# Search among crystals of four elements for a wanted effective electron mass

This search went through 13 crystals of four elements to find one with an effective electron mass of 0.89 mₑ, within 0.02 mₑ, with the effective electron mass obtained for each candidate in turn from r2SCAN+D3(BJ) calculations in GPAW.

Before the search began, we collected the minimum direct gap of each candidate from earlier calculations, as shown in the table.

```
candidate           minimum direct gap (eV)
K2ZnSiH8 (P3m1)                       2.775
AlGaSeS (P3m1)                        2.160
Al2GaAs2P (I-4m2)                     1.860
BaCuSeF (P4/nmm)                      1.732
Ga5In3Se6S2 (P3m1)                    1.230
Ga4TeSe2S (P3m1)                      0.876
WMoTeS3 (Cm)                          1.383
BiSb3Te2Se4 (Pm)                      0.671
GaIn3Se3S (Cm)                        0.942
SiSnSe3S (P3m1)                       1.338
Sn4TeSe4S3 (P3m1)                     1.042
BaCuSF (P4/nmm)                       1.877
Ga7InSe7S (P3m1)                      1.358
```

We used a trend seen in earlier results for crystals of four elements: a larger minimum direct gap mostly went with a larger effective electron mass.

1. First, Ga5In3Se6S2 was calculated, giving an effective electron mass of 0.15 mₑ.
2. The result was below the target, and we moved to a larger minimum direct gap with K2ZnSiH8 (2.775 eV), which gave 0.88 mₑ.

This was the crystal we had been looking for, and the search ended there.